Finding the biaxial strain in the (0001) plane that gives HfZn3Ga3 (R-3m) a wanted density

We determine the biaxial strain in the (0001) plane for which the density of HfZn3Ga3 (R-3m) equals 8.02 g/cm³ within 0.01 g/cm³, and we do so by running r2SCAN+SOC calculations in the unnamed code. For this question, the available settings are -1.5, -1, -0.5 and 0 %, and we cannot compute any values in between.

The search starts at 0 %, where the result is 7.83 g/cm³. So far the result is too low. We know that stretching a crystal usually lowers its density. This points to -0.5 %, which yields 7.89 g/cm³. A straight line through the last two runs reaches the target at about -1.58 %. The nearest available setting is -1.5 %, which gives 8.02 g/cm³. This meets the target of 8.02 g/cm³ within the tolerance, and the search finishes after three runs.